Worked solution: matching the density of states near the Fermi level of V2Te3 (R-3) by choice of biaxial strain in the (0001) plane

Here I determine the biaxial strain in the (0001) plane at which V2Te3 (R-3) reaches a density of states near the Fermi level of 1.011 states/eV per atom, within 0.004 states/eV per atom, by calculation with optB86b-vdW in VASP. Before these calculations, I relaxed the crystal structures with PBE. I can only carry out calculations at -2, -1, 0, +1 and +2 % and at no other setting.

At 0 % I obtain 1.042 states/eV per atom. Since the result is too high and a single run shows no direction, I add a run at -1 %. It yields 1.065 states/eV per atom. A straight line through the last two runs reaches the target at about +1.3 %. The nearest available setting is +1 %, which gives 1.024 states/eV per atom. I draw a straight line through the last two results. It meets the target near +1.6 %, so I run at +2 %, the closest setting, and get 1.012 states/eV per atom. With this I have met the target of 1.011 states/eV per atom after four runs.